# Matching a target band gap within a set of crystals of space group C2/m

Target: a band gap of 2.515 eV, within 0.100 eV, among 10 crystals of space group C2/m. Candidates are calculated one at a time with r2SCAN+rVV10 in VASP 6.6.1. The crystal structures were relaxed beforehand with PBE+D3(BJ).

Candidates, with mean atomic mass as already known:

| candidate | mean atomic mass (u) |
|---|---|
| TiNbS4 | 45 |
| ScAuBr4 | 94 |
| SiSn3S8 | 53 |
| ZrHfS4 | 66 |
| HfTiTe4 | 123 |
| LiGaCl4 | 36 |
| AlAuCl4 | 61 |
| ZnPS3 | 39 |
| NbSn2Se6 | 89 |
| TaWSe4 | 113 |

Earlier results for crystals of space group C2/m show that those with a higher mean atomic mass mostly have a smaller band gap. This guides the choice of candidates. The search begins with TiNbS4, which gives 0.000 eV. The value is too low. LiGaCl4, with a lower mean atomic mass of 36 u, comes next and gives 3.671 eV. Linear estimate: target at mean atomic mass ≈ 39 u. The closest remaining candidate, ZnPS3 at 39 u, gives 2.580 eV. This crystal satisfies the search for 2.515 eV. Total: three runs.